We run VASP 6.6.1 with PBE on Al4GaAs5 (R3m) and change the biaxial strain in the (0001) plane until the volume per atom lands on 24.027 Å³, within 0.070 Å³. The runs are limited to 0, +1.2, +2.4 and +3.6 %, and nothing in between.

Running first at 0 %, we get 23.589 Å³.

Right now we are too low. Here the physics helps: stretching a crystal usually gives it more volume. That points us to +1.2 %, which gives 24.024 Å³.

That falls inside the tolerance around the target, and we are done after two runs.